## Control of the in-plane stress of HfTaPb2O6 (P4/mmm) by biaxial strain in the (001) plane

At which biaxial strain in the (001) plane does the in-plane stress of HfTaPb2O6 (P4/mmm) reach 3.73 GPa, within 0.40 GPa? We answer this with PET-OMAD-S calculations in UPET 0.3.1. Calculations are available only at -1, -0.5, +0.5 and +1 %.

The first run, at +0.5 %, gives 1.87 GPa. With the value too low, the next step follows from physics: more stretching needs more tensile stress. Hence +1 %, giving 3.65 GPa. This meets the target of 3.73 GPa within tolerance, ending the search after two runs.